Objective: find the biaxial strain in the (11-20) plane at which the Fermi velocity of WN (WC type) reaches 7.57 ×10⁵ m/s within 0.01 ×10⁵ m/s. Each run is an SCAN calculation in VASP 6.6.1. Runs are available only at the following settings: -1.5, -1, -0.5 and 0 %.

Starting at -1 %, the result is 7.61 ×10⁵ m/s.

Result too high. To establish the direction, the next run is at -0.5 %: 7.55 ×10⁵ m/s. Between -1 % and -0.5 %, two neighbouring settings, the computed value passes through the target of 7.57 ×10⁵ m/s. Neither run lies within the tolerance, however. The nearest value, 7.55 ×10⁵ m/s, belongs to -0.5 %. A linear fit through both results reaches the target at about -0.67 %.